To identify which of 11 crystals that contain hafnium reaches a transverse speed of sound of 3.9 km/s within 0.1 km/s, the transverse speed of sound is calculated candidate by candidate with PBEsol as implemented in VASP.

For all candidates the mean atomic mass is available beforehand, as given below.

```
candidate         mean atomic mass (u)
HfV3C4 (Pm-3m)                    47.4
Hf2VB6 (R-3m)                     52.5
HfZn2Ge (P4/mmm)                  95.5
HfB (rock salt)                   94.7
HfGe (rock salt)                 125.6
HfTi2C3 (P-3m1)                   51.7
ZrHfN2 (Pmmn)                     74.4
Lu2Hf2O7 (Fd-3m)                  74.4
HfSn3O8 (Immm)                    55.2
ZrHfTi2N4 (Pmm2)                  52.7
HfWN2O2 (Pc)                      70.4
```

For crystals that contain hafnium, it is known from earlier results that the transverse speed of sound is mostly lower where the mean atomic mass is higher. This relation served as a guide in the search.

Calculation of HfV3C4 as the first candidate yields 5.0 km/s.

This result is too high, so a crystal with a higher mean atomic mass is taken next: ZrHfN2, with a mean atomic mass of 74.4 u. It gives 3.9 km/s.

This crystal meets the target within the tolerance and is thus the one being looked for.